Search over pressure for NbInO4 (P-4m2). Goal: lattice parameter a 3.487 Å ± 0.001 Å. Each run uses PBEsol in GPAW. Runs are available only at 0, 2, 4 and 6 GPa.

First run, at 6 GPa: 3.471 Å. Pressure usually shortens the lattice parameters. With the value too low, the next run uses 4 GPa and gives 3.479 Å. The last two runs, joined by a straight line, put the target near 2.0 GPa. The run at 2 GPa, the closest setting available, gives 3.487 Å. This meets the target of 3.487 Å within tolerance, so no further runs are needed.